## Tuning the density of Sr2ZrHfO6 (I4/m) by biaxial strain in the (001) plane

This section finds, by LDA calculations in SIESTA 5.4.2, the biaxial strain in the (001) plane at which the density of Sr2ZrHfO6 (I4/m) comes within 0.010 g/cm³ of 6.698 g/cm³. Calculations are available only at -0.8, 0, +0.8 and +1.6 %.

The search begins at 0 % with a result of 6.777 g/cm³. The result is too high. The next setting, +1.6 %, was taken on the side indicated by the fact that stretching a crystal usually lowers its density. It gave 6.617 g/cm³. A straight line through the last two runs reaches the target at about +0.79 %. The nearest available setting is +0.8 %, which gives 6.697 g/cm³. This is within the tolerance of the target, and the search ends.

Complete list of runs, in order of execution:

```
strain (%),density (g/cm³)
0,6.777
1.6,6.617
0.8,6.697
```